### Looking through crystals that contain selenium for a given minimum direct gap

Among 11 crystals that contain selenium, which one reaches a minimum direct gap of 1.396 eV within 0.050 eV? The minimum direct gap is calculated for a single candidate at a time, using LDA in CP2K. We took the crystal structures as relaxed beforehand with PBEsol.

The table below lists the known mean atomic mass of each candidate.

```
candidate    structure  mean atomic mass (u)
Mg6Te2SeS3        P3m1                 48.02
Ge3SnTe2Se2         Cm                 93.72
Pb6Te3Se2S        C2/m                151.33
Zn6Te2SeS3        P3m1                 68.55
MgZnSe2            R3m                 61.91
Mg2Zn3SeS4         R3m                 45.20
Na2SeO3           P321                 28.82
Na5InSe2S2        P2_1                 45.18
VAgSeO5           Pbcm                 39.72
YCuSe2          P2_1/c                 77.60
Ge2PbTe2Se          P1                114.44
```

For crystals that contain selenium, earlier results suggest that the minimum direct gap is mostly smaller where the mean atomic mass is higher. We let this guide the search.

For the first candidate, Pb6Te3Se2S, the calculation gives 0.404 eV.

Since this falls short, the next candidate should have a lower mean atomic mass. We take Ge2PbTe2Se, with 114.44 u, and get 0.598 eV.

The value is too low. Ge3SnTe2Se2 has a lower mean atomic mass, namely 93.72 u, so it comes next, giving 0.393 eV.

Ge3SnTe2Se2 takes us further from the target, which the rule of thumb does not predict. The mean atomic mass alone does not decide the outcome, so the search goes on. To bring the result up, we choose MgZnSe2, whose mean atomic mass is lower at 61.91 u. The calculation gives 1.399 eV.

The value agrees with the target within the tolerance, and the search is complete after four runs.